**Minimum direct gap of KNbO3 (Amm2) as a function of biaxial strain in the (100) plane**

Task: find the biaxial strain in the (100) plane that brings the minimum direct gap of KNbO3 (Amm2) to 2.33 eV (tolerance 0.02 eV). Method: PBEsol, program: Quantum ESPRESSO 7.5. The calculations are restricted to the settings -2.25, -1.5, -0.75 and 0 %.

At -0.75 %, the first run yields 2.61 eV. This is too high. One run does not show which way to go, so a second run is made at -1.5 %. It gives 2.45 eV. A line through the last two points meets the target at about -2.06 %. The run at -2.25 %, the nearest setting, yields 2.33 eV. This meets the target 2.33 eV within the tolerance. The search ends, having taken three runs.